Among 11 crystals that contain tellurium, we looked for one with a minimum direct gap of 0.85 eV, within 0.05 eV. The minimum direct gap was calculated with HSE06@PBE in GPAW, candidate by candidate. The crystal structures had been relaxed with PBE+D3(BJ) before these calculations.

Each candidate came with a known mean atomic mass, shown below.

\begin{tabular}{lr}
\hline
candidate & mean atomic mass (u) \\
\hline
Al6TeSe2S3 (Cm) & 45.3 \\
W2Mo2TeSe7 (P3m1) & 103.3 \\
CdMoTeO6 (P-42\_1m) & 48.0 \\
Bi2TeSe2 (R-3m) & 140.7 \\
Mo4Te3S5 (Pm) & 77.2 \\
CaAsTe3 (R-3) & 99.6 \\
Al2GaInTeSe3 (Cm) & 75.4 \\
BiSb3Te3Se3 (Cm) & 119.4 \\
In4TeSe2S (Cm) & 97.1 \\
ZnPbTe2 (P-6m2) & 131.9 \\
Bi2Sb2Te2SeS3 (Pm) & 109.2 \\
\hline
\end{tabular}

Among crystals that contain tellurium, a higher mean atomic mass had mostly gone with a smaller minimum direct gap in earlier results. We used this to choose.

A first calculation on Mo4Te3S5 gave a minimum direct gap of 1.49 eV. That was too high. So a crystal with a higher mean atomic mass came next: In4TeSe2S, with 97.1 u. It gave 0.82 eV. This crystal met the target of 0.85 eV. The search ended.